The task is to find the biaxial strain in the (001) plane that gives La3NbO7 (Cmcm) a mean nearest-neighbour distance of 2.1768 Å within 0.0010 Å. Each run is a PBE calculation in GPAW. Runs are restricted to the following settings: 0, +1, +2 and +3 %.

I started at +2 %, which gives 2.1847 Å. So far the value is too high. The next setting follows from the fact that stretching a crystal usually moves its atoms apart, which points to 0 %. Its result is 2.1682 Å. From the last two runs, a linear estimate lands at about +1.0 %. At +1 %, the closest setting available, the result is 2.1767 Å. That meets the target within the tolerance, and the search ends there.